# The bulk modulus of crystals that contain strontium: a screening for a target value

The search covers 14 crystals that contain strontium. The target is a bulk modulus of 129.6 GPa with a tolerance of 6.0 GPa, and each candidate is calculated singly with SevenNet-0 in SevenNet. Earlier calculations give the formation energy of each candidate. The values are listed below.

| candidate | structure | formation energy (eV/atom) |
|---|---|---|
| Sr4TaNbAl2O12 | I4/mmm | -3.00 |
| Sr2HfNbO6 | P4/mmm | -3.07 |
| Sr2Ca2Bi2O | Imm2 | -1.50 |
| Sr4BiSb | I4mm | -0.84 |
| SrPbF4 | R-3m | -3.15 |
| SrCa5GeSnO2 | Amm2 | -1.61 |
| Sr2SnPbO6 | P4mm | -1.93 |
| Sr5P3O12 | P-1 | -2.33 |
| Sr2TaBiO6 | R-3 | -2.58 |
| BaSr3In4O10 | P1 | -2.13 |
| SrCa6Ge | P4/mmm | -0.12 |
| Sr4Te3Se | Pm-3m | -1.82 |
| Sr2I2O | Cmmm | -2.08 |
| SrCa6Si | P4/mmm | -0.04 |

For crystals that contain strontium, the bulk modulus has mostly decreased as the formation energy increased in earlier results. The choice of the next candidate follows this pattern.

The first candidate is Sr4TaNbAl2O12. Its bulk modulus comes out as 166.3 GPa. Too high a value calls for a higher formation energy. The candidate Sr5P3O12, with -2.33 eV/atom, is calculated next and gives 65.0 GPa. Fitting a straight line through the last two results points to a formation energy of about -2.76 eV/atom. Sr2TaBiO6 is the closest candidate left, at -2.58 eV/atom, and gives 128.5 GPa. This crystal meets the target of 129.6 GPa within the tolerance. Three runs were needed in total.